Looking through crystals that contain nitrogen to match a required band gap

This search looked for a crystal among 13 crystals that contain nitrogen with a band gap of 3.320 eV, within 0.100 eV. The band gap was computed one candidate at a time, with PBE+D3 in GPAW 26.7.0. For each candidate, the volume per atom was known from earlier calculations. The values were as follows.

```
candidate    structure  volume per atom (Å³)
GaN           wurtzite                  12.0
Ga4AsN3          P-43m                  14.4
GaInN2           P-4m2                  13.7
AlN        zinc blende                  10.6
CdSiN2             R3m                  12.3
CeN          rock salt                  15.8
Al4PN3            P3m1                  12.6
MgSnN2             R3m                  14.2
AlGaIn2N4        P-42m                  13.3
AlN           wurtzite                  10.6
Ga3AlN4          P-43m                  11.6
MgGeN2             R3m                  12.1
MgSiN2             R3m                  10.9
```

Since earlier results for crystals that contain nitrogen mostly paired a larger volume per atom with a smaller band gap, this was used to decide which candidate to try.

1. For the first candidate, MgGeN2, the band gap was 0.148 eV.
2. To bring the value up, a candidate with a smaller volume per atom was needed. The choice was AlN (zinc blende), at 10.6 Å³, and its result was 3.301 eV.

This was the crystal that was being looked for, so the search ended.